Looking through crystals that contain tungsten for a given density of states near the Fermi level

Among 10 crystals that contain tungsten, we want the one that reaches a density of states near the Fermi level of 0.679 states/eV per atom, within 0.010 states/eV per atom. We compute the density of states near the Fermi level with PBE in GPAW 26.7.0, one crystal after another. The structures we start from come out of an earlier relaxation with rev-vdW-DF2, not with the method used here.

The mean atomic mass is known for each crystal, and we list it below:

```
candidate          mean atomic mass (u)
TaWS4 (P-6m2)                      82.2
PtWSe4 (P2/m)                     115.8
NbWTe2Se2 (P3m1)                  115.0
NbWS4 (P-6m2)                      67.5
PtWS4 (P2/m)                       84.5
W4PI (P4mm)                       148.9
ReWTe2S2 (P-6m2)                  114.9
W4PBr (P4mm)                      141.0
NbWTe2Se2 (P-6m2)                 115.0
TaWSe4 (P-6m2)                    113.4
```

Among crystals that contain tungsten, a higher mean atomic mass mostly goes with a higher density of states near the Fermi level, judging by earlier results. That guides our choice here.

1. The first candidate is TaWSe4, which gives 0.428 states/eV per atom.
2. Too low. We move to a higher mean atomic mass and take W4PI, whose mean atomic mass is 148.9 u. It gives 0.678 states/eV per atom.

This crystal fits 0.679 states/eV per atom, and the search ends here after two runs.